Screening crystals that contain gallium by volume per atom

The search looks among 11 crystals that contain gallium for one with a volume per atom of 22.377 Å³ ± 0.800 Å³. Candidates are calculated one by one with r2SCAN+D3(BJ) in the unnamed plane-wave code.

Known values of mean atomic mass for all candidates:

| candidate | structure | mean atomic mass (u) |
|---|---|---|
| ScGa2N3 | Cm | 37.74 |
| GaAg2BS4 | I-4 | 53.06 |
| Ga2Se2S3 | C2/m | 56.22 |
| AlGa2SbAs2 | P3m1 | 73.01 |
| ScGaTe3 | P3m1 | 99.50 |
| Sc4GaN5 | R-3m | 31.96 |
| Al4GaP5 | R3m | 33.25 |
| GaInTe2 | P6_3mc | 109.94 |
| Ga2S3 | R-3m | 47.13 |
| Ga4Te3Se | P3m1 | 92.58 |
| AlGaAg2O4 | P-3m1 | 47.06 |

The search draws on a trend seen earlier for crystals that contain gallium: a higher mean atomic mass mostly comes with a larger volume per atom. The first candidate is AlGaAg2O4, with a volume per atom of 11.356 Å³. Below target, so the search moves to Ga4Te3Se, with a higher mean atomic mass (92.58 u), and obtains 28.968 Å³. A straight line through the last two results puts the target at a mean atomic mass of about 75.54 u. Of the remaining crystals, AlGa2SbAs2 comes nearest (73.01 u) and gives 24.584 Å³. From a straight line through the last two points, the target lies at a mean atomic mass of about 63.16 u, so Ga2Se2S3, the nearest remaining candidate at 56.22 u, is next and gives 22.738 Å³. This crystal fits the requirement within the tolerance, which completes the search after four runs.